Co3S4 (Fd-3m): finding the biaxial strain in the (001) plane that gives the wanted density

At which biaxial strain in the (001) plane does the density of Co3S4 (Fd-3m) come to 5.33 g/cm³, within 0.01 g/cm³? We run PBEsol calculations in SIESTA 5.4.2 to find out. At present the workflow accepts just the settings -2, -1, 0, +1 and +2 %.

The first run, at 0 %, gives 5.22 g/cm³.

The current value is too low, and stretching a crystal usually lowers its density. The next run therefore uses -2 % and returns 5.33 g/cm³.

This lies within the tolerance, and the search closes after two runs.